Task: find, among 11 crystals that contain hafnium, a crystal whose formation energy is -1.01 eV/atom (tolerance 0.09 eV/atom). Method: PBEsol, program: VASP 6.6.1, one candidate per run.

For each candidate, the mean nearest-neighbour distance is already available from previous calculations:

```
candidate            mean nearest-neighbour distance (Å)
HfSnTe2S2 (Imma)                                   2.645
Sr3HfMn2O9 (P4/mmm)                                2.067
HfTa3O8 (C2/m)                                     2.026
ZrHfPb2O6 (P4/mmm)                                 2.228
HfTiSi2 (Pmmm)                                     2.687
Ba2SrHf3O9 (P4/mmm)                                2.231
HfCrAgS4 (P2/m)                                    2.456
Zr2HfCN2 (I4mm)                                    2.267
ZrHfSe4 (P4/mmm)                                   2.804
Zr3HfCN3 (R3m)                                     2.266
HfNb2N3 (P4/mmm)                                   2.189
```

Within crystals that contain hafnium, earlier results show that candidates with a larger mean nearest-neighbour distance mostly have a higher formation energy. The next candidate is chosen accordingly.

We start with Ba2SrHf3O9. The result is -3.48 eV/atom.

The value is below the target. The next candidate, HfTiSi2, has a larger mean nearest-neighbour distance of 2.687 Å and yields -0.56 eV/atom.

Fitting a straight line to the last two results gives a mean nearest-neighbour distance of roughly 2.617 Å. Of those left, HfSnTe2S2 (2.645 Å) is nearest, and its value is -0.63 eV/atom.

Too high. Next is a crystal with a smaller mean nearest-neighbour distance, namely HfCrAgS4 (2.456 Å), which gives -0.95 eV/atom.

The result is within the tolerance, so this is the crystal that was looked for.